Task: find the biaxial strain in the (001) plane at which the minimum direct gap of Zr3HfO8 (P1) reaches 4.05 eV within 0.02 eV, using PBE calculations in Quantum ESPRESSO. The search is restricted to the settings -4.5, -3, -1.5 and 0 %.

First, at 0 %, the result is 3.76 eV. With the extreme setting the value is too low, which leaves settings on one side only. −3 % comes next and gives 4.04 eV. The result is close enough to 4.05 eV, so the search is complete after two runs.